Problem: find the biaxial strain in the (001) plane for which the calculated mean nearest-neighbour distance of BaCaTi2O6 (P4/mmm) lies within 0.0010 Å of 2.1137 Å. Method: rigid-ion Morse, in LAMMPS. Only the following settings are available for runs: -1.5, 0, +1.5 and +3 %.

The first run, at 0 %, gives 2.1062 Å. The value so far is too low. Since stretching a crystal usually moves its atoms apart, the next setting should be +3 %. The run at +3 % gives 2.1195 Å. A straight line through the last two runs reaches the target at about +1.7 %. The nearest available setting is +1.5 %, which gives 2.1132 Å. The value falls within the tolerance, so no further runs are needed. In all, the search took three runs.